# Target formation energy among crystals that contain niobium

Here I try to find, out of 13 crystals that contain niobium, one whose formation energy is -2.38 eV/atom within 0.10 eV/atom. Each candidate is calculated separately with PBEsol in VASP 6.6.1.

Each candidate's mean atomic mass is known beforehand and appears below.

```
candidate	structure	mean atomic mass (u)
TiNb2WS8	Cm	56
Ca2NbBiO6	Pmm2	48
ScNbO4	Pc	34
Li4NbO4	I4/m	21
Nb2W5	C2/m	158
Hf3Nb4C3N4	Cm	71
Li3NbO4	Pnma	22
TaNbWSi6	Fmm2	70
KNbSe3	R3m	74
Nb6AlSb	Pm-3	88
Nb2Te5	Cmmm	118
Sc5Nb	Pmm2	53
HfNbCN	R3m	74
```

In earlier results for crystals that contain niobium, the formation energy mostly rises with the mean atomic mass, so a higher mean atomic mass points to a higher formation energy. I picked candidates on that basis. For ScNbO4, the first candidate, I get -3.19 eV/atom. That is too low, so I take a crystal with a higher mean atomic mass next: TiNb2WS8, with 56 u. It gives -0.83 eV/atom. Drawing a straight line through the last two results, I expect the target at a mean atomic mass of about 42 u. Ca2NbBiO6, with 48 u, is nearest and gives -2.42 eV/atom. This crystal meets the target of -2.38 eV/atom, which ends the search.